The search covered 14 crystals of space group Im-3m, and the aim was an elastic constant C44 of 84.5 GPa, within 3.0 GPa. The elastic constant C44 was obtained for each candidate in turn with SevenNet-0 in SevenNet 0.13.0. Previous calculations supplied the formation energy of all candidates, which are set out in the following table.

| candidate | formation energy (eV/atom) |
|---|---|
| MnAl3Ni4 | −0.489 |
| V3Sb7 | −0.061 |
| Ta3NbAl12 | −0.381 |
| Ba4HfSn3O12 | −2.540 |
| W3Sb7 | 0.119 |
| AgMo7 | 0.190 |
| In4Pt | −0.218 |
| FeMo7 | 0.038 |
| Hf3NbAl12 | −0.449 |
| Nb4Co7Ge6 | −0.395 |
| Ta7In | 0.087 |
| Ba4ZrSn3O12 | −2.506 |
| Ba4Sn3PbO12 | −2.097 |
| Al7Pt3 | −0.815 |

In choosing among the candidates, use was made of earlier results for crystals of space group Im-3m: those with a higher formation energy had mostly shown a lower elastic constant C44.

1. The first crystal calculated was Ba4Sn3PbO12. Its elastic constant C44 came out at 72.4 GPa.
2. The result fell short of the target, and a candidate with a lower formation energy was chosen, Ba4ZrSn3O12 at −2.506 eV/atom. This gave 82.5 GPa.

The crystal examined last was accordingly the one being looked for.